Find one of 15 crystals of four elements whose effective electron mass is 0.69 mₑ, within 0.03 mₑ. You compute the candidates one after another using PBEsol in SIESTA. A separate r2SCAN relaxation fixed the crystal structures before this step.

Previous calculations supply the minimum direct gap of all candidates, listed below.

| candidate | minimum direct gap (eV) |
|---|---|
| KLaHf2O6 (P4/mmm) | 3.6 |
| LaYIn2O6 (P3m1) | 1.6 |
| Mg2Sb3AsO12 (Cmm2) | 0.9 |
| K2NbSbO6 (Pmm2) | 1.4 |
| MgZnCd2Te4 (Pm) | 1.0 |
| SrCaZr2O6 (P4/mmm) | 3.5 |
| LaScSi2O7 (C2) | 4.8 |
| Mg2ZrHfO6 (P4/mmm) | 1.1 |
| Hf3Si6Ge3N16 (P1) | 2.9 |
| LaTaPb2O6 (Fm-3m) | 1.6 |
| Sc2NbSbO8 (Cm) | 3.4 |
| Sr2ZrHfO6 (P4/mmm) | 3.6 |
| K3TaNb2O9 (Amm2) | 2.3 |
| ZrAl2PbO6 (P4/mmm) | 2.6 |
| Ba3SrNb2O9 (P-3m1) | 2.9 |

For crystals of four elements, previous calculations show that minimum direct gap and effective electron mass mostly rise together. A larger minimum direct gap thus points to a larger effective electron mass, and we choose accordingly. Ba3SrNb2O9 comes first, with an effective electron mass of 0.82 mₑ. To bring the value down, you take ZrAl2PbO6, with a smaller minimum direct gap (2.6 eV), and obtain 0.68 mₑ. The value is close enough to 0.69 mₑ, so this crystal is the answer.